Finding the biaxial strain in the (0001) plane that gives BiFeO3 (R3c) a chosen mean nearest-neighbour distance

The goal is to find the biaxial strain in the (0001) plane that gives BiFeO3 (R3c) a mean nearest-neighbour distance of 2.0218 Å, within 0.0005 Å. Calculations with r2SCAN in VASP are used for this. Runs are possible only at the following settings: 0, +0.75, +1.5 and +2.25 %.

At +0.75 %, the first run gives 2.0177 Å. So far the result is too low. Since stretching a crystal usually moves its atoms apart, the next setting should be +2.25 %. The run with +2.25 % gives 2.0233 Å. A straight line through the last two runs reaches the target at about +1.85 %. The nearest available setting is +1.5 %. It gives 2.0207 Å. Between +1.5 % and +2.25 % there is no further setting. The target of 2.0218 Å lies between their two results. Still, both are outside the tolerance. Of the two, +1.5 % comes closest with 2.0207 Å. A linear estimate gives about +1.82 % for the target.